### Target density within a group of crystals of space group P4_2/mmc

Question: which of 10 crystals of space group P4_2/mmc has a density of 10.2 g/cm³, within 0.2 g/cm³? The density is calculated with PBEsol in the unnamed code, one candidate at a time.

The table lists the mean atomic mass of all candidates, known beforehand.

| candidate | mean atomic mass (u) |
|---|---|
| CuO | 40 |
| BaSrHfTiO6 | 55 |
| CuSe | 71 |
| PtSe | 137 |
| PtS | 114 |
| Ta2AlW | 143 |
| CuS | 48 |
| BaSrHfSnO6 | 62 |
| RbCuAgBr4 | 82 |
| PtTe | 161 |

Earlier results for crystals of space group P4_2/mmc show that a higher mean atomic mass mostly goes with a higher density. This guides the choice. Starting with Ta2AlW gives a density of 14.5 g/cm³. Too high, so the search moves to a lower mean atomic mass. RbCuAgBr4 has 82 u and gives 4.0 g/cm³. A straight line through the last two results puts the target at a mean atomic mass of about 118 u. Of the candidates left, PtS comes nearest, with 114 u. It gives 10.3 g/cm³. This crystal meets the target. Done.